The target is a transverse speed of sound of 1.71 km/s for PbSe (rock salt), within 0.01 km/s. The setting to vary is share of Se replaced by S. Each run uses PET-OMAD-S in UPET. The settings at which a calculation may be performed are restricted to 0, 25, 50, 75 and 100 %.

A first calculation at 100 % gives 1.81 km/s. An end setting was tried first, and the value was too high. The remaining settings all lie on one side of it. Next comes 75 %, which gives 1.77 km/s. The direction was right. The step was too short. So 50 % is next, and it gives 1.71 km/s. The value is close enough to the target. No further runs are needed.